Out of 12 crystals that contain yttrium, we want the one with a product of resistivity and mean free path of 10.28 ×10⁻¹⁶ Ω m², give or take 0.60 ×10⁻¹⁶ Ω m². Each candidate gets its own PBEsol run in VASP.

We already know the Fermi velocity of each candidate from earlier calculations. Here they are.

| candidate | mean Fermi velocity (×10⁵ m/s) |
|---|---|
| YAu (CsCl type) | 6.10 |
| YSi (Cmcm) | 4.29 |
| YB2 (P6/mmm) | 6.01 |
| YBi (rock salt) | 7.47 |
| YTe (WC type) | 2.73 |
| YIn3 (Cu3Au type) | 7.25 |
| YC2 (I4/mmm) | 9.45 |
| YNiC2 (Amm2) | 3.56 |
| YTl3 (Cu3Au type) | 7.34 |
| LiY2Al (Heusler) | 2.33 |
| YHfN2 (R-3m) | 9.00 |
| YZrN2 (R-3m) | 8.38 |

Earlier results for crystals that contain yttrium show a pattern. Those with a higher Fermi velocity mostly have a smaller product of resistivity and mean free path. We use that to pick the next candidate.

1. For YNiC2, the product of resistivity and mean free path is 20.59 ×10⁻¹⁶ Ω m². That's our starting point.
2. Above target. Next is YAu, whose Fermi velocity is higher, at 6.10 ×10⁵ m/s. We get 11.73 ×10⁻¹⁶ Ω m².
3. The value is too high, so we move to a higher Fermi velocity. We take YIn3 (7.25 ×10⁵ m/s) and get 10.79 ×10⁻¹⁶ Ω m².

Good. This is the crystal we wanted.